Among 12 crystals of space group Cmmm that contain oxygen, we look for one whose net spin moment per atom lies within 0.010 μB of 0.167 μB. The calculations use GPAW 26.7.0 at the PBE level, one candidate at a time. The volume per atom of each candidate is known from earlier calculations and is listed below.

| candidate | volume per atom (Å³) |
|---|---|
| TiVO4 | 10.434 |
| VGeO4 | 9.988 |
| TaNiO4 | 11.003 |
| BaSr2Ru3O9 | 12.695 |
| MnPbO4 | 12.029 |
| TaVO4 | 11.335 |
| TiRuO4 | 10.791 |
| TiCrO4 | 10.236 |
| TaMoO4 | 12.011 |
| VWO4 | 10.884 |
| TaCrO4 | 11.093 |
| MnSnO4 | 11.054 |

Earlier results for crystals of space group Cmmm that contain oxygen show that those with a larger volume per atom mostly have a larger net spin moment per atom, and this guides the choice of the next candidate.

The first candidate is TaVO4, with a calculated net spin moment per atom of 0.333 μB. Too high. The next choice is TiVO4, whose volume per atom of 10.434 Å³ is smaller, and it yields 0.167 μB. With this result inside the tolerance, the crystal sought has been found.